The aim of this numerical experiment is to find the biaxial strain in the (001) plane at which the density of LaIrSi3 (I4mm) reaches 7.610 g/cm³, within 0.020 g/cm³, using PET-OMat-S calculations in UPET. Runs are available at -3, -2, -1 and 0 % and at no other setting.

The search opens with a run at 0 %, which gives 7.547 g/cm³.
As the current result is too low and stretching a crystal usually lowers its density, the search continues on the side this indicates, with -1 %. That run gives 7.645 g/cm³.
Since -1 % and 0 % are adjacent settings whose results bracket the target of 7.610 g/cm³, and neither result falls within the tolerance, the search closes without success. The best available choice is -1 %, at 7.645 g/cm³, and the straight line joining the two results meets the target at about -0.6 %.